Here the question is which of 11 crystals that contain zinc gives a mean nearest-neighbour distance of 2.537 Å. A deviation of 0.040 Å is allowed. The mean nearest-neighbour distance is calculated candidate by candidate, using PBE in VASP. Each candidate comes with a known mean atomic mass. The values are listed here.

```
candidate    structure  mean atomic mass (u)
Zn4TeS3          P-43m                  60.7
MgZnSe2          P-4m2                  61.9
Mg2Zn            P-6m2                  38.0
Mg6Zn3CdO10         Pm                  30.7
ZnCd2PbSe4        P3m1                 101.7
ZnIn           WC type                  90.1
ZnCdCu2O4           Pm                  46.1
ZnCdHg2S4           Cm                  88.4
Zn3Sn2PbAs6      P-4m2                  90.9
Mg2Zn3S5           R3m                  40.5
Mg4ZnCdO6           Cm                  30.9
```

The choice is guided by earlier results. In crystals that contain zinc, the mean atomic mass and the mean nearest-neighbour distance mostly rise together. A higher mean atomic mass points to a larger mean nearest-neighbour distance.

1. Start with Mg6Zn3CdO10. The calculation gives 2.134 Å.
2. The value is too low. The next crystal, MgZnSe2, has a higher mean atomic mass: 61.9 u. It gives 2.521 Å.

The value lies within the tolerance. The crystal we wanted has been found.